This search looks among 11 crystals that contain tin for a maximum zone-centre phonon frequency without LO shift of 210.5 cm⁻¹ within 30.0 cm⁻¹. Each candidate is calculated in turn with PBEsol in the unnamed plane-wave code. Earlier calculations already provide bulk modulus for all candidates, summarised in this table.

| candidate | structure | bulk modulus (GPa) |
|---|---|---|
| ThSn3 | Cu3Au type | 79 |
| CoCuSn4 | P4/mmm | 89 |
| MgAg2SnS4 | I-42m | 61 |
| AuSn3 | Cu3Au type | 71 |
| BaSnO3 | cubic perovskite | 151 |
| SrCaSn2O6 | P4/mmm | 160 |
| Cu2SnSb | P-6m2 | 94 |
| Sc2GeSnO7 | Cm | 117 |
| Ge2SnN4 | Cc | 137 |
| ZnSnSbP | I2_12_12_1 | 58 |
| Nb2SnC | P6_3/mmc | 177 |

Among crystals that contain tin, a higher bulk modulus has mostly gone with a higher maximum zone-centre phonon frequency without LO shift in earlier results, and the choice here follows this.

The search begins with ThSn3, which gives 141.5 cm⁻¹.

The value lies below the target. A candidate with a higher bulk modulus is needed. CoCuSn4, at 89 GPa, gives 187.2 cm⁻¹.

With 187.2 cm⁻¹, CoCuSn4 meets the target after two runs.